Our question is this: which pressure brings the minimum direct gap of Ta3VO10 (Pm) to 2.73 eV, to within 0.02 eV? To find out, we run calculations with r2SCANh in VASP. The crystal structures themselves come from an earlier relaxation with r2SCAN, a separate method. The available settings are 0, 5, 10, 15 and 20 GPa, and runs can only be done at these values.

Our first run is at 0 GPa. It gives 2.70 eV. Here is what we know so far: the first run used the end of the range, and its value is too low. The remaining settings all lie on one side of it. Trying 5 GPa next, we get 2.74 eV. This falls within the tolerance, so the search is finished.